For ThGeO4 (I4_1/a), the thickness of a film with (001) faces is sought that gives a band gap of 5.37 eV, with a tolerance of 0.01 eV. All runs use HSE06 in VASP. Structural relaxation preceded these calculations and was done with r2SCAN. Only the settings 5.7, 8.6, 11.5 and 14.3 Å are available for the calculations.

At 14.3 Å the first result is 5.63 eV. The first run used an end setting of the range and its result was too high, so only settings on one side remain. The next is 11.5 Å, which gives 5.60 eV.

Right direction, insufficient step. Next run at 5.7 Å: 5.37 eV. That lies within the tolerance, and no further runs are needed.